At which strain along [0001] under uniaxial stress does GaInP2 (P3m1) have a band gap of 1.14 eV? We accept a deviation of 0.01 eV. The calculations use G0W0@PBE in VASP. Structure relaxation was a separate step. It used another method, PBEsol. Only the settings 0, +1.2, +2.4 and +3.6 % can be used for the runs.

Run 1 is at 0 %. We get 1.39 eV.

The first run used the setting at one end of the range, and its value is too high. Only settings on one side are left. The next run uses +2.4 %. It gives 1.26 eV.

From the last two runs, a straight line points to about +4.6 %. We use +3.6 %, the nearest available setting. The result is 1.14 eV.

This lies within the tolerance. The search took three runs.

All runs are collected in the following table, in the order in which they were made.

```
strain (%)	band gap (eV)
0	1.39
2.4	1.26
3.6	1.14
```